To find the biaxial strain in the (001) plane that brings the volume per atom of FeCuTeO (P4/nmm) to 17.563 Å³ (within 0.050 Å³), a series of rev-vdW-DF2 calculations was run in VASP 6.6.1. Runs are available only at -1.2, 0, +1.2 and +2.4 %.

Starting at 0 % yields 17.967 Å³. The value so far is too high. Since stretching a crystal usually gives it more volume, the next run moves to -1.2 %, which gives 17.582 Å³. This lies within tolerance of the target of 17.563 Å³, and the search ends after two runs.